# Screening crystals that contain yttrium for a given band gap

This section asks which of 13 crystals that contain yttrium reaches a band gap of 1.93 eV, to within 0.10 eV. Candidates are calculated one by one with PBE in VASP 6.6.1.

The mean nearest-neighbour distance of each candidate is known from earlier calculations. The following table lists these values.

```json
[
  {"candidate": "YSc2Al2N5 (R-3m)", "mean nearest-neighbour distance (Å)": 2.1905},
  {"candidate": "YPt2Si2 (P4/nmm)", "mean nearest-neighbour distance (Å)": 2.5797},
  {"candidate": "YAlInN3 (P2_1)", "mean nearest-neighbour distance (Å)": 2.0137},
  {"candidate": "Y4AlGaSb6 (Pm)", "mean nearest-neighbour distance (Å)": 2.8693},
  {"candidate": "Y4Ga3BN8 (Pm)", "mean nearest-neighbour distance (Å)": 1.9194},
  {"candidate": "Y4GaPd4Bi (P4/m)", "mean nearest-neighbour distance (Å)": 2.8473},
  {"candidate": "GdYP2 (R-3m)", "mean nearest-neighbour distance (Å)": 2.8464},
  {"candidate": "YAl2InN4 (Pm)", "mean nearest-neighbour distance (Å)": 1.9726},
  {"candidate": "LuYV2O8 (I-4m2)", "mean nearest-neighbour distance (Å)": 1.8157},
  {"candidate": "Y3InN4 (C2/c)", "mean nearest-neighbour distance (Å)": 2.3998},
  {"candidate": "Y6ZnAg (P-6m2)", "mean nearest-neighbour distance (Å)": 3.2825},
  {"candidate": "La2YScO6 (P4/mmm)", "mean nearest-neighbour distance (Å)": 2.2372},
  {"candidate": "Y2TaPO8 (Cm)", "mean nearest-neighbour distance (Å)": 1.8848}
]
```

Earlier results for crystals that contain yttrium point to a relation between mean nearest-neighbour distance and band gap. A larger mean nearest-neighbour distance mostly comes with a smaller band gap. The search is guided by this relation.

Beginning with Y3InN4, the calculated band gap is 1.24 eV.

Being below the target, this calls for a candidate with a smaller mean nearest-neighbour distance. YAlInN3, at 2.0137 Å, gives 1.94 eV.

This value is within the tolerance. The search thus ends after two runs with this crystal.